## Crystals that contain gallium: selection by minimum direct gap

A search was made among 13 crystals that contain gallium for a minimum direct gap of 0.6 eV, within 0.1 eV, with each candidate calculated in turn using WC in GPAW 26.7.0. The calculations used structures that had previously been relaxed with r2SCAN. The mean atomic mass of each candidate was already known and is listed in the following table.

\begin{tabular}{lr}
\hline
candidate & mean atomic mass (u) \\
\hline
GaCuS2 (R-3m) & 49 \\
GaInN2 (R-3m) & 53 \\
Ga2InAsP2 (I-4m2) & 65 \\
GaAg2BiS4 (I-42m) & 78 \\
Al2GaN3 (C222) & 28 \\
GaAlN2 (C2/m) & 31 \\
Ga2Se3 (I4\_1md) & 75 \\
Ga3InP4 (P3m1) & 56 \\
ScAl2GaSe6 (R3) & 64 \\
GaInAsP (R3m) & 73 \\
AlGaInSb3 (Cm) & 96 \\
Ga2CuAgO4 (P-6m2) & 47 \\
GaTlSe2 (I4/mcm) & 108 \\
\hline
\end{tabular}

Among crystals that contain gallium, a higher mean atomic mass had been found mostly to go with a smaller minimum direct gap in earlier results. The search made use of this trend.

For GaCuS2, the first candidate, the calculated minimum direct gap was 1.4 eV.

Being too high, the result led to the choice of GaInAsP, a crystal with a higher mean atomic mass of 73 u, which yielded 0.3 eV.

A straight line through the last two results put the target at a mean atomic mass of about 66 u. Of the candidates left, Ga2InAsP2 came nearest, at 65 u, and it gave 0.7 eV.

The search concluded with Ga2InAsP2, whose value of 0.7 eV met the target.